Sought: one of 11 crystals of space group I4/mmm that contain copper with an elastic constant C11 of 89 GPa, within 7 GPa. Candidates are calculated one at a time with MACE-MPA-0 in MACE 0.3.16. Earlier calculations give the volume per atom for each candidate, as follows.

```
candidate  volume per atom (Å³)
Al3Cu4                   13.248
CoCu2                    11.623
Co2NiCu                  11.181
Ni3Cu4                   11.522
Ce2CuO4                  13.428
Cu2Ir                    12.950
Ta3Cu4                   14.716
CuPd3                    14.714
Zn2Ni5Cu                 11.603
LaCu2PS2                 22.873
Co2Cu                    11.336
```

Earlier results for crystals of space group I4/mmm that contain copper show that a larger volume per atom mostly goes with a lower elastic constant C11. This guides the choice of candidates. Starting with CuPd3 gives an elastic constant C11 of 176 GPa. Too high. Next is a crystal with a larger volume per atom: Ta3Cu4, at 14.716 Å³. It gives 221 GPa. Against the rule of thumb, Ta3Cu4 moved the result away from the target. The volume per atom does not decide alone. Since the value is too high, LaCu2PS2 is chosen for its larger volume per atom of 22.873 Å³. Its result is 91 GPa. That is close enough to the target, and this crystal is the one looked for.